Target: a Young's modulus of 251.2 GPa, with a tolerance of 10.0 GPa. Candidates: 14 crystals of space group P-3m1. Each is calculated in turn with PET-OMAD-S in UPET. For each candidate, the formation energy from earlier calculations is listed here.

| candidate | formation energy (eV/atom) |
|---|---|
| CaMg2Bi2 | -0.577 |
| Sc3RhRu2 | -0.699 |
| Zr2HfN3 | -1.970 |
| HfW2Mo3N6 | -0.671 |
| K2PtC2 | -0.034 |
| Cu3Pt2 | 0.159 |
| ZrTa5C6 | -0.757 |
| Al2SbAs | -0.107 |
| In2PdSi2 | 0.018 |
| GeSn2Te2Se | -0.276 |
| Ga3Pt2 | -0.600 |
| ZrV2N3 | -1.384 |
| Y3MgTl2 | -0.404 |
| Y3Si2Cl | -1.034 |

The choice is guided by earlier results for crystals of space group P-3m1, where a higher formation energy mostly went along with a lower Young's modulus. For Y3Si2Cl, the first crystal calculated, the Young's modulus is 86.1 GPa. That's too low, so next is a crystal with a lower formation energy: Zr2HfN3, at -1.970 eV/atom. It gives 358.3 GPa. A straight line through the last two results puts the target at a formation energy of about -1.602 eV/atom. Of the remaining candidates, ZrV2N3 comes closest, with -1.384 eV/atom, and gives 319.6 GPa. The search ends here without a match. Going by the results so far and the rule that guided the search, the crystal we want should have a formation energy between -1.384 eV/atom and -1.034 eV/atom, but none of the untried candidates falls in that range. The closest result came from ZrV2N3, at 319.6 GPa.